# Tuning the minimum direct gap of Al2TeSe (R3m) by number of layers

At which number of layers does Al2TeSe (R3m) have a minimum direct gap of 2.35 eV? Tolerance 0.03 eV. Runs use r2SCAN+D3(BJ) in GPAW 26.7.0. Relaxation was done separately, with PBE+D3(BJ). Settings are limited to 1, 2, 3 and 4 layers. Other values cannot be run.

Initial setting 4 layers. Got 1.94 eV. The first run used the setting at one end of the range. Its value was too low. Only settings on one side are left, so 2 layers is next. It gives 2.34 eV. This is within the tolerance of the target. The search ends.